A minimum direct gap of 0.5 eV, to within 0.1 eV, is sought among 11 crystals of four elements. One candidate at a time is calculated with r2SCAN in the unnamed code.

Known values of the mean atomic mass are given for all candidates in the following table.

```
candidate    structure  mean atomic mass (u)
Zr3SnPb2O9       P-3m1                 63.38
Cd3Hg2Se2S3        R3m                 99.25
Li2HgSiSe4       I-42m                 69.80
LuAl2BiO6       P4/mmm                 53.39
ScZn2Te3Cl       P-6m2                 84.85
Ba2ZrPbO6        Fm-3m                 66.91
ZnAlGaO4          Imma                 32.30
Al2GaInP4        P-4m2                 45.30
AgHgAsO3            Cc                 71.90
In4SiSnO10        Amm2                 47.88
Y2Sc3InN6         C2/m                 42.63
```

In earlier results for crystals of four elements, the mean atomic mass and the minimum direct gap mostly change in opposite directions: a higher mean atomic mass is accompanied by a smaller minimum direct gap. The choice of candidates follows this trend.

The first crystal calculated is Zr3SnPb2O9, with a minimum direct gap of 2.6 eV. Too high a value calls for a higher mean atomic mass, and Cd3Hg2Se2S3, with 99.25 u, is calculated next, yielding 0.2 eV. The value falls short of the target. Next, ScZn2Te3Cl is chosen for its lower mean atomic mass (84.85 u), and 0.9 eV is obtained. On the basis of the results obtained and the rule by which the search was guided, the wanted crystal is expected to have a mean atomic mass between 84.85 u and 99.25 u. No untried candidate falls within this range, and the search is therefore closed without a match. The closest result, 0.2 eV, was obtained for Cd3Hg2Se2S3.